Using VASP 6.6.1 at the PBE+D3(BJ) level, we search for the biaxial strain in the (0001) plane at which WMoTeS3 (P3m1) attains a mean nearest-neighbour distance of 2.4748 Å, to within 0.0010 Å. No settings other than 0, +1, +2 and +3 % were included in the calculations.

A first run is performed at 0 % and gives 2.4612 Å.
The present value is too low. Because stretching a crystal usually moves its atoms apart, the appropriate next setting is +2 %, and this yields 2.4749 Å.
As this matches 2.4748 Å within the tolerance, the procedure is complete after two runs.
Interpolation between runs places the exact target of 2.4748 Å at approximately +1.99 %.